This entry follows a search among 10 crystals of two elements for a maximum atomic spin moment of 2.467 μB, to within 0.100 μB. Each candidate was calculated in turn with AM05 in SIESTA 5.4.2.

Previous calculations already provide the density of states near the Fermi level for all candidates. They are collected in the table.

| candidate | DOS within 0.2 eV of the Fermi level (states/eV per atom) |
|---|---|
| Al2Mo (antifluorite) | 1.27 |
| Fe2Ni (I4/mmm) | 0.80 |
| TiAu (CsCl type) | 1.74 |
| Fe3Au (Cu3Au type) | 0.98 |
| FePt (CsCl type) | 1.50 |
| MnFe2 (Fmmm) | 1.17 |
| TiCo (CsCl type) | 1.36 |
| MnBi (NiAs type) | 0.49 |
| Co3Au (Cu3Au type) | 1.14 |
| AgRu (P4/mmm) | 1.40 |

Earlier results for crystals of two elements show that those with a higher density of states near the Fermi level mostly have a smaller maximum atomic spin moment. This guides the choice of the next candidate.

The first candidate is TiCo, whose maximum atomic spin moment comes out at 0.001 μB. The result lies below the target. We therefore moved to a lower density of states near the Fermi level and tried Fe2Ni (0.80 states/eV per atom), which gives 2.434 μB. This crystal is the one we were looking for, so the search stops here.